The task was to find the biaxial strain in the (001) plane at which the density of In4Ni6AuPd (Pmm2) reached 9.258 g/cm³, within 0.009 g/cm³. This was answered with calculations using SevenNet-0 in SevenNet. Runs were limited to -0.8, 0, +0.8 and +1.6 %, and the answer was sought among these settings only.

The search began with a run at +0.8 % and a result of 9.207 g/cm³.

Because stretching a crystal usually lowers its density, a value that was too low pointed towards 0 %. The run at 0 % gave 9.264 g/cm³.

This was within the tolerance, and the search ended there.